## How we set the Fermi velocity of ZrHf (Cmmm) by changing the pressure

We used FLEUR with PBE to work out which pressure gave ZrHf (Cmmm) a Fermi velocity of 3.584 ×10⁵ m/s, allowing 0.008 ×10⁵ m/s either way. Only the settings 0, 1.5, 3 and 4.5 GPa are admissible for the calculations.

We opened with a run at 0 GPa. It returned 3.530 ×10⁵ m/s. That first run, at the outermost setting, gave a value that was too low. Nothing lay past it, so we went the other way to 3 GPa, and the result was 3.640 ×10⁵ m/s. From the last two runs, a linear estimate gave about 1.5 GPa. We could not run exactly there, so we took 1.5 GPa and got 3.589 ×10⁵ m/s. This result was close enough to the target of 3.584 ×10⁵ m/s, and the search ended after three runs.